# Screening crystals of four elements for a target volume per atom

Which of 15 crystals of four elements has a volume per atom of 13.9 Å³, within 0.7 Å³? The volume per atom is calculated with PBE in VASP, one candidate at a time.

Known mean atomic masses of the candidates:

```
candidate     structure  mean atomic mass (u)
La3MnNi2Si7        Amm2                 60.43
BaSr3In4O10          P1                 56.64
TiVMoSi6             P2                 40.36
Sm5CoRh7Sn15         Pm                118.28
Al2B2AsN3          Amm2                 24.07
TiHgSbN            P3m1                 96.06
Ba2BiSbO6           R-3                 70.14
Al2GaIn9As12         Cm                 85.67
Ta2CuAgS4          P3m1                 82.69
Nb3Mo2C2N3         Amm2                 53.67
Zr2Cr2Fe2Si5       Ibam                 48.96
NbVCO               R3m                 42.96
ScIn3Fe2S8         R-3m                 54.11
AlGaSbN          Pmc2_1                 58.12
SnPbTeS            Pmmn                121.39
```

Among crystals of four elements, a higher mean atomic mass has mostly gone with a larger volume per atom in earlier results, and the choice follows this. The search starts with SnPbTeS, which gives 29.9 Å³. The result exceeds the target, so the search moves to a lower mean atomic mass: NbVCO (42.96 u) yields 10.6 Å³. A linear estimate gives a mean atomic mass of about 56.37 u. The closest remaining candidate is BaSr3In4O10, at 56.64 u, with 16.5 Å³. A straight line through the last two results puts the target at a mean atomic mass of about 50.61 u. Of those left, Zr2Cr2Fe2Si5 comes nearest (48.96 u) and gives 13.6 Å³. That matches the target of 13.9 Å³, so this is the crystal sought. The search ends after four runs.